At what biaxial strain in the (0001) plane does Ba3WO6 (R-3) arrive at a density of 6.000 g/cm³, give or take 0.006 g/cm³? The search below answers this with CHGNet 0.3.0 calculations in the chgnet package. Runs are available at -0.8, 0, +0.8 and +1.6 % and at no other settings.

Starting at 0 %, the calculation returns 5.963 g/cm³.

It is known that stretching a crystal usually lowers its density. Since the value found so far is too low, the search shifts accordingly to -0.8 %, where the result is 5.998 g/cm³.

This is within the tolerance of the target value, so no further runs are needed.